A search was made for the biaxial strain in the (010) plane at which the in-plane stress of NbV (Cmmm) equals 1.98 GPa to within 0.50 GPa, using MACE-MPA-0 as implemented in MACE. Calculations are available only at -2.4, -1.2, +1.2 and +2.4 %, so the search is confined to these settings.

The value obtained at -2.4 %, the starting point, is -7.34 GPa. Because more stretching needs more tensile stress, a result that is too low points to the side of the range where +1.2 % lies, and the run at that setting gave 2.07 GPa. This lies within the tolerance, and the search ended there.